In this example we have 12 crystals that contain arsenic and want to find one whose estimated Vickers hardness is 6.5 GPa, within 0.1 GPa. The estimated Vickers hardness is calculated for one candidate at a time, using PET-MAD-S 1.6 in UPET.

For each candidate we also know the bulk modulus from previous calculations. These values are collected in the following table.

```
candidate      structure  bulk modulus (GPa)
In4AsP3            P-43m               62.29
Ga3As2P             P3m1               67.42
Al2Ga2SbAs3         Amm2               63.09
Al2GaIn3As3N3         Cm               90.68
In3SbAs2           I-4m2               51.01
GaIn4BAs3P3           Cm               68.89
In2AsP             I-42d               60.29
Ga8Sb2As3P3           Pm               63.87
Al5Ga2As5P2          R3m               70.40
Al6GaAs6P             Cm               68.78
Ga2InSb2As            Cm               49.79
GaIn2SbAs2          P3m1               51.94
```

We can let earlier results guide the search. Among crystals that contain arsenic, those with a higher bulk modulus have mostly also shown a higher estimated Vickers hardness. Our first choice is In3SbAs2. Its estimated Vickers hardness turns out to be 3.5 GPa. Since the result is too low, the next candidate should have a higher bulk modulus. Al5Ga2As5P2, at 70.40 GPa, gives 6.3 GPa. That falls short of the target, so we move to a higher bulk modulus and calculate Al2GaIn3As3N3 (90.68 GPa). The result is 6.5 GPa. Since this result falls within the tolerance, we have found the crystal that matches 6.5 GPa, after three runs.